Calculations with LDA in VASP are made one candidate at a time, to find which of 13 crystals of three elements has a density of states near the Fermi level of 0.32 states/eV per atom, within 0.03 states/eV per atom. These values rest on structures that had already been relaxed with a different method, rev-vdW-DF2.

The mean atomic mass of every candidate is already known and is listed below.

| candidate | mean atomic mass (u) |
|---|---|
| B2SbN (P3m1) | 39 |
| Ti2Ge2Te5 (P-3m1) | 98 |
| SiSI2 (C2/m) | 78 |
| SiSeI2 (C2/m) | 90 |
| ZrMoTe4 (P-6m2) | 116 |
| WBiF (P-6m2) | 137 |
| In4SnC2 (R3m) | 86 |
| Ga2Ge2Te5 (P-3m1) | 103 |
| WAsF (P-6m2) | 93 |
| WSnTe4 (P-6m2) | 135 |
| TiPbTe3 (R3m) | 128 |
| Al4SnC2 (R3m) | 36 |
| SnB4C2 (R3m) | 27 |

Among crystals of three elements, a higher mean atomic mass has mostly gone together with a higher density of states near the Fermi level in earlier results, and that pattern guides the search.

1. First up is WSnTe4, with a result of 0.38 states/eV per atom.
2. Too high, then. Next is TiPbTe3, whose mean atomic mass of 128 u is lower, and it yields 0.59 states/eV per atom.
3. Here TiPbTe3 goes the wrong way, which shows that mean atomic mass is not the whole story. The search continues. Since the value is above the target, Ti2Ge2Te5 follows, its mean atomic mass of 98 u being lower. It returns 0.76 states/eV per atom.
4. Against expectation, Ti2Ge2Te5 lands further from the target. Clearly mean atomic mass alone does not decide the outcome, and the search continues. Since the value is above the target, B2SbN follows, its mean atomic mass of 39 u being lower. It returns 0.25 states/eV per atom.
5. Below the target, then. Next in line is In4SnC2, chosen for its higher mean atomic mass of 86 u, and it gives 0.30 states/eV per atom.

This crystal fits, and the search ends here.